## Matching a target ionisation energy within a set of films with (11-20) faces that contain selenium

The search covers 10 films with (11-20) faces that contain selenium. Target: an ionisation energy of 4.863 eV, within 0.020 eV. Each run is one PBEsol calculation in GPAW for one candidate. From earlier calculations, the mean nearest-neighbour distance of each candidate is known:

```
candidate,crystal structure,film,mean nearest-neighbour distance (Å)
TlAgSe2(11-20),R3m,8.7 Å,2.57
GeSe(11-20),R3m,15.7 Å,2.59
MgCdSe2(11-20),R-3m,3.9 Å,2.53
MnZnSe2(11-20),P3m1,8.1 Å,2.42
CdPbSe2(11-20),R-3m,8.3 Å,2.67
SnPbTeSe(11-20),R3m,4.4 Å,2.80
MgGeSe3(11-20),R3c,9.9 Å,2.44
CdHgTeSe(11-20),R3m,8.9 Å,2.65
CdPbTeSe(11-20),P3m1,9.2 Å,2.70
ZnCdSe2(11-20),R3m,8.3 Å,2.45
```

Among films with (11-20) faces that contain selenium, earlier results link mean nearest-neighbour distance and ionisation energy: those with a larger mean nearest-neighbour distance mostly have a lower ionisation energy. This helps us pick.

For ZnCdSe2(11-20), the first candidate, the ionisation energy is 5.756 eV. Above the target. Next candidate: SnPbTeSe(11-20), with a larger mean nearest-neighbour distance of 2.80 Å. Result: 4.667 eV. A straight line through the last two results puts the target at a mean nearest-neighbour distance of about 2.74 Å. Of the remaining candidates, CdPbTeSe(11-20) comes nearest (2.70 Å). It gives 4.823 eV. From a straight line through the two most recent points, a mean nearest-neighbour distance of about 2.67 Å is expected to meet the target. Among those left, CdPbSe2(11-20) (2.67 Å) is nearest, and its result is 4.852 eV. So this is the crystal we were looking for.